I looked for the biaxial strain in the (10-10) plane at which the mean nearest-neighbour distance of LaYO3 (P3m1) hits 2.325 Å (tolerance 0.001 Å), using PBE in GPAW 26.7.0. Runs are only available at -1.5, -1, -0.5 and 0 %.

I started at −1 % and got 2.320 Å.

So far the result is too low. Because stretching a crystal usually moves its atoms apart, the setting moves to −0.5 %, which gives 2.325 Å.

That is within the tolerance, so the search stops here.